This search looks for a band gap of 2.754 eV, within 0.040 eV, among 9 crystals of space group P-3m1 that contain oxygen. Each candidate is calculated in turn with revTPSS in VASP. All structures had been relaxed with r2SCAN before these calculations. For guidance, the known mean atomic mass of each candidate appears below.

| candidate | mean atomic mass (u) |
|---|---|
| ScGa2InO6 | 39.5 |
| Ba3Nb2ZnO9 | 53.8 |
| Ba3Hf2TiO9 | 64.1 |
| Mg2ZnO3 | 27.0 |
| Hf3SnPb2O9 | 80.8 |
| Ba3HfTi2O9 | 55.3 |
| Nb3SnPb2O9 | 63.7 |
| YScGa2O6 | 36.9 |
| Ba3SrNb2O9 | 55.3 |

Previous results on crystals of space group P-3m1 that contain oxygen indicate that the band gap is mostly smaller where the mean atomic mass is higher. The search relies on this trend.

We compute Nb3SnPb2O9 first and obtain 0.000 eV. The value lies below the target, so we move to a lower mean atomic mass. YScGa2O6 has 36.9 u and gives 2.767 eV. The target, 2.754 eV, is thus met by this crystal. In total the search took two runs.